Finding the biaxial strain in the (0001) plane that gives Si3Ge3Sn2C2 (R3m) its target volume per atom

We want the biaxial strain in the (0001) plane at which the volume per atom of Si3Ge3Sn2C2 (R3m) comes to 19.02 Å³, give or take 0.06 Å³. Calculations with PBEsol in VASP should tell us. The settings available for runs are -2.4, -1.2, 0, +1.2 and +2.4 %, and only those.

Our first run is at -1.2 %. It comes out at 18.69 Å³.

So far the result is too low. We know that stretching a crystal usually gives it more volume, so that points to 0 % as the next setting. It gives 19.01 Å³. That is inside the tolerance, so the search stops here after two runs.